A search among films that contain magnesium for a given surface energy

The following question is considered: which of 12 films that contain magnesium has a surface energy of 1.414 J/m², within 0.040 J/m²? The surface energy is obtained with PET-OMAD-S in UPET, one candidate after another. The table below lists the mean nearest-neighbour distance of the candidates, as obtained in earlier calculations.

```
candidate,crystal structure,film,mean nearest-neighbour distance (Å)
MgNiO3(0001),R-3,4.5 Å,1.87
MgTi2O5(001),Cmcm,15.2 Å,1.85
MgPb3S4(10-10),R-3m,3.5 Å,2.56
MgZn2Te3(100),Imm2,4.4 Å,2.59
MgTiO3(0001),R-3,13.9 Å,1.89
MgAu(110),CsCl type,20.8 Å,2.80
MgTe(10-10),P6_422,14.2 Å,2.75
MgSnN2(11-20),P3m1,6.8 Å,2.01
Mg2C(110),antifluorite,3.8 Å,2.21
MgGeO3(001),C2/m,17.2 Å,1.80
MgZn3O4(010),Amm2,7.8 Å,1.88
Mg2Zn2Te3S(010),Cm,6.4 Å,2.48
```

Among films that contain magnesium, earlier results indicate that the surface energy is mostly lower where the mean nearest-neighbour distance is larger. The candidates are selected with this in mind.

1. As the first candidate, MgZn2Te3(100) is taken. Its surface energy comes out as 0.277 J/m².
2. To raise the result, a crystal with a smaller mean nearest-neighbour distance is required, and MgSnN2(11-20), with 2.01 Å, is selected. It gives 1.400 J/m².

This crystal is therefore the one that was sought, and the search ends.